The aim is to find the biaxial strain in the (001) plane that brings the effective hole mass of Si2GeSnO8 (Cmm2) to 1.346 mₑ, to within 0.005 mₑ. Each run is a calculation with PBEsol in Quantum ESPRESSO. Calculations are available only at -3, -2, -1 and 0 %.

The search begins at −2 %, which gives 1.329 mₑ.

Too low so far. A second run at 0 % is needed to see which way to go, and it gives 1.391 mₑ.

On a straight line through the last two runs, the target falls at roughly −1.5 %. The next run is therefore at −1 %, which gives 1.355 mₑ.

The settings −2 % and −1 % are neighbours, and the target of 1.346 mₑ lies between their results, yet neither result falls within the tolerance. The closer of the two is −1 %, with 1.355 mₑ. A straight line between the two results would reach the target at about −1.3 %.